## A screen of crystals of space group P6_3/mmc that contain platinum by elastic constant C12

The target is an elastic constant C12 of 93.9 GPa, within 7.0 GPa. There are 12 crystals of space group P6_3/mmc that contain platinum to choose from. Candidates are calculated one by one, using PET-OMat-S in UPET.

For each candidate, the formation energy has already been calculated. The values are collected below.

```
candidate  formation energy (eV/atom)
MnPtGe                          -0.30
Mg2PtSn                         -0.55
Pt2Sn3                          -0.51
NiPtSi                          -0.49
BaPtS3                          -0.98
MnInPt                          -0.25
Zn3Pt2                          -0.31
Pt2Bi3                          -0.23
Pt5B4                           -0.07
NiPtGe                          -0.25
Mg2PtPb                         -0.36
Nb2Al3Pt                        -0.67
```

Earlier results for crystals of space group P6_3/mmc that contain platinum show a trend. Those with a higher formation energy mostly have a higher elastic constant C12. This guides the choice.

First comes MnInPt. Its result is 170.8 GPa. This lies above the target. A lower formation energy should help. Pt2Sn3 is taken next, with a formation energy of -0.51 eV/atom. The result is 89.0 GPa. The search ends here. This crystal is the one sought.